The target is a band gap of 1.4 eV for SnO2 (rutile), within 0.1 eV. The setting to vary is biaxial strain in the (100) plane. Each run uses AM05 in VASP 6.6.1. The settings at which a calculation may be performed are restricted to -3, -1.5, 0, +1.5 and +3 %.

A first calculation at 0 % gives 0.9 eV. The value is too low. With one run, the direction is open. A second run at +3 % yields 0.6 eV.

The last step went the wrong way. So the next run is on the other side, at -1.5 %. It gives 1.1 eV. The last two runs give a straight line. That line hits the target at roughly -4.2 %. So the next run is at -3 %. It yields 1.4 eV. The value is close enough to the target. No further runs are needed.